A target band gap among crystals that contain tin

Which of 8 crystals that contain tin has a band gap of 3.81 eV, within 0.20 eV? The band gap is calculated with rSCAN in VASP, one candidate at a time. The table below gives the formation energy of every candidate, taken from earlier calculations.

```
candidate              formation energy (eV/atom)
SiGe5Sn4 (R3m)                             0.1114
SnSe (CsCl type)                          −0.1202
NdAu2Sn2 (I4/mmm)                         −0.5592
Ti4PdPt3Si2Sn2 (Cmm2)                     −0.8759
SnSiO4 (P2_1)                             −2.2384
Sn3N4 (P6_3/m)                             0.1669
Ca2ZrSnO6 (Fm-3m)                         −2.9409
SnS2 (Fd-3m)                              −0.4922
```

The search relies on a trend seen in earlier results for crystals that contain tin. Those with a higher formation energy mostly have a smaller band gap.

For a start, SnS2 is taken. Its band gap is 1.53 eV. Too low. The search moves to a lower formation energy and takes SnSiO4 (−2.2384 eV/atom). Its result is 3.80 eV. That settles it: this is the crystal that was looked for.